We want the biaxial strain in the (001) plane at which GeO2 (rutile) has an in-plane stress of −5.530 GPa, within 1.000 GPa. The calculations for this are done with rigid-ion Morse in LAMMPS 22 Jul 2025. Only the settings -2, -1, +1 and +2 % can be used for the runs, so we have to pick from this list.

For a start, we try +2 %, which gives 8.756 GPa.

Our result is too high, so we need to move the setting. We know that more stretching needs more tensile stress. That points us to −1 %, which gives −5.318 GPa.

We have hit the target of −5.530 GPa closely enough, so no more runs are needed. In total the search took two runs.